Target: a volume per atom of 14.9 Å³ for CuAgCl2 (R-3m), within 0.1 Å³. Setting varied: pressure. Method: PBEsol in the unnamed plane-wave code. Keep in mind that the calculations are available at 0, 4, 8, 12 and 16 GPa and at no other settings.

We start at 0 GPa. This gives 17.7 Å³. At this point the result is too high. It is known that pressure lowers the volume per atom. Following that, the next run uses 8 GPa, and the value there is 16.0 Å³. A linear estimate from the last two runs puts the target near 13.2 GPa. We run at 12 GPa, the closest available setting, and get 15.4 Å³. A straight line through the last two runs reaches the target at about 15.3 GPa. The nearest available setting is 16 GPa, which gives 14.9 Å³. This is acceptably close to the target of 14.9 Å³, so the search is complete.

The table below lists all runs described above, in the order in which they were made.

| pressure (GPa) | volume per atom (Å³) |
|---|---|
| 0 | 17.7 |
| 8 | 16.0 |
| 12 | 15.4 |
| 16 | 14.9 |